## Co4NiRh (P3m1): setting the volume per atom by adjusting the strain along [1-100] under uniaxial stress

To find the strain along [1-100] under uniaxial stress at which Co4NiRh (P3m1) has a volume per atom of 11.170 Å³ (within 0.008 Å³), I did a series of PBEsol runs with VASP 6.6.1. The calculations can only be run at 0, +0.75, +1.5 and +2.25 %.

Starting at 0 %, I obtained 11.081 Å³. Because stretching a crystal usually gives it more volume, a value that is too low tells you which side of the range to search. I therefore went to +0.75 % and got 11.118 Å³.

A straight line through the last two runs reaches the target at about +1.80 %. The nearest available setting is +1.5 %, which gave 11.156 Å³. The change was in the right direction, only too small. The next run, further on at +2.25 %, gave 11.195 Å³. None of the available settings gets within the tolerance. The target of 11.170 Å³ sits between the results for +1.5 % and +2.25 %, adjacent settings, and the better of them is +1.5 % with 11.156 Å³. A linear interpolation suggests the target would be reached at about +1.77 %.